## Ionisation energy among films that contain arsenic

The question was which of 10 films that contain arsenic had an ionisation energy of 4.741 eV, within 0.040 eV. The ionisation energy was calculated for one candidate at a time with PBE+D3(BJ) in VASP 6.6.1. The calculations used structures previously relaxed with PBEsol.

Values of band gap from earlier calculations were available for all candidates and are given below.

| candidate | crystal structure | film | band gap (eV) |
|---|---|---|---|
| BeGeAs2(11-20) | R3m | 7.6 Å | 0.239 |
| BaGa2As2(010) | P2_1/c | 19.7 Å | 0.901 |
| Ga3SbAs2(11-20) | P3m1 | 8.3 Å | 0.820 |
| Al3AsP2(11-20) | P3m1 | 7.8 Å | 1.254 |
| Ga2In3SbAs4(100) | Imm2 | 8.5 Å | 0.759 |
| GaInAs2(11-20) | R3m | 8.3 Å | 1.036 |
| Si15As2N18(0001) | – | 7 Å, As at the surface | 1.148 |
| SiGeAs2O(010) | Cc | 12.7 Å | 0.870 |
| In2SbAs(110) | – | 9 Å, Sb at the surface | 0.654 |
| Ga2SbAs(11-20) | R3m | 8.3 Å | 0.765 |

The search was guided by a trend seen earlier for films that contain arsenic: where the band gap was larger, the ionisation energy was mostly higher as well.

In2SbAs(110) was calculated first. Its ionisation energy was 4.421 eV. Since the value fell short of the target, the next candidate was Ga3SbAs2(11-20), with a larger band gap of 0.820 eV. Its result was 4.756 eV. The target was reached by Ga3SbAs2(11-20), at 4.756 eV.